# Finding a target density among crystals of three elements

We search 13 crystals of three elements for one whose density equals 9.9 g/cm³ within 0.3 g/cm³. Each candidate requires a calculation with HSE06, carried out in the unnamed code. The table below lists the candidates together with their mean atomic mass, which is already known.

```
candidate	mean atomic mass (u)
RbNbO3 (P4mm)	45.3
Zr4C3N (Pm-3m)	51.9
TiPbS3 (cubic perovskite)	70.2
BaGeO3 (cubic perovskite)	51.6
Er3InN (Pm-3m)	126.1
Hf4C3N (Pm-3m)	95.5
Lu4SeS3 (Pm-3m)	109.4
AlWO4 (Cmmm)	45.8
Nb5MoN6 (P-31m)	53.7
Ti4C3N (Pm-3m)	30.2
WMoN2 (P-6m2)	77.0
SrSiO3 (cubic perovskite)	32.7
Zn2CdO3 (Cmc2_1)	48.5
```

Earlier results for crystals of three elements show that those with a higher mean atomic mass mostly have a higher density. This guides the choice of the next candidate.

The calculation for Nb5MoN6, the first candidate, yields 8.5 g/cm³.

Since the value lies below the target, TiPbS3 follows, with its higher mean atomic mass of 70.2 u. It yields 5.5 g/cm³.

Against expectation, the result for TiPbS3 is further from the target than before. Other factors besides the mean atomic mass must play a role. We continue. Since the value lies below the target, Lu4SeS3 follows, with its higher mean atomic mass of 109.4 u. It yields 9.0 g/cm³.

The last two results indicate, by a linear estimate, a mean atomic mass of roughly 119.5 u. Among those left, Er3InN with 126.1 u is nearest, and its result is 9.7 g/cm³.

The result falls within the tolerance, and the search among the crystals stops here after four runs.